# Locating the pressure at which TiSi2GeO8 (P-1) attains a prescribed band gap

The question here is at which pressure the band gap of TiSi2GeO8 (P-1) reaches 4.288 eV, within 0.004 eV, and calculations with PBE0 in VASP 6.6.1 are used to answer it. The crystal structures used here had been relaxed beforehand with r2SCAN. At our disposal are runs at the settings 0, 4, 8, 12 and 16 GPa and at no others, and it is within this set that the answer has to be found.

The first run, at 0 GPa, gives 4.267 eV.

Since the first run used a boundary setting and fell short of the target, there was no choice about the direction in which to proceed. The following run, with 4 GPa, gave 4.285 eV. That is close enough to 4.288 eV, so no further run is needed.